### Screening crystals that contain selenium by density

Among 17 crystals that contain selenium, the aim is to find one with a density of 4.72 g/cm³, within 0.10 g/cm³, by calculating the density with Stillinger-Weber in LAMMPS for one candidate after another.

The following table gives the known mean atomic mass of each candidate.

```
candidate,structure,mean atomic mass (u)
Cd4TeSe3,Pmm2,102
Cd2SeS,Cm,84
Cd6SeS5,P-4m2,76
Cd3TeSe2,P6_3mc,104
ZnCdHg4Te3Se3,Cm,133
ZnCd2HgSe4,P3m1,101
Zn2CdSeS2,I-4m2,64
Zn2SeS,Cm,60
Cd2SeS,Pmn2_1,84
Cd5SeS4,R3m,77
Hg4SeS3,P-43m,122
Zn3Cd3Te2Se3S,Cm,88
Zn4CdSe4S,Imm2,72
ZnCd4SeS4,Cm,72
Cd4TeSe3,P3m1,102
Zn2Cd3TeSe4,Cm,91
Cd2HgSe2S,P3m1,103
```

The choice is guided by earlier results for crystals that contain selenium: in these, a higher mean atomic mass mostly comes with a higher density.

First comes Hg4SeS3, with a density of 7.85 g/cm³. With the result above the target, Zn2SeS is chosen for its lower mean atomic mass of 60 u. It gives 4.68 g/cm³. Since this is within the tolerance of the target value, this crystal is the one that was looked for, found after two runs.